### Density of ScGaN2 (R-3m) as a function of biaxial strain in the (0001) plane

The aim is to find the biaxial strain in the (0001) plane at which ScGaN2 (R-3m) has a density of 5.69 g/cm³, within 0.01 g/cm³. Method: PET-MAD-S 1.6 in UPET 0.3.1. The search is limited to -1, -0.5, 0, +0.5 and +1 %, as runs at other settings are not possible.

The first run, at 0 %, gives 5.73 g/cm³. So far the result is too high. Because stretching a crystal usually lowers its density, the search moves to +0.5 %, which gives 5.69 g/cm³. Close enough to the target. Search finished after two runs.